At which biaxial strain in the (010) plane does the band gap of ZrS2 (P2_1/c) reach 2.28 eV, within 0.02 eV? I answer this question with PBE0@PBE calculations in GPAW 26.7.0. Before these calculations, I relaxed the crystal structures with PBEsol. I can only run the calculation at the following settings: -1.6, -0.8, 0, +0.8 and +1.6 %.

I start with a run at 0 % and obtain 2.18 eV. This falls short of the target. To learn which way the value moves, I need a second run, and at +0.8 % I get 2.27 eV. That meets the tolerance, and the search is complete.